To find the share of Pb replaced by Hf that brings the lattice parameter c of Si3Pb3N8 (C2) to 6.801 Å within 0.010 Å, runs with PET-MAD-S 1.6 in UPET are made at several settings. Runs could be performed at 0, 33.3, 66.7 and 100 % and at no other settings.

To begin with, a run at 66.7 % gives 6.747 Å.

The value falls short of the target, and with only one run the direction is unknown. A second run at 100 % gives 6.607 Å.

The direction was wrong. On the other side, at 33.3 %, the value is 6.800 Å.

The result falls within the tolerance, which concluded the search.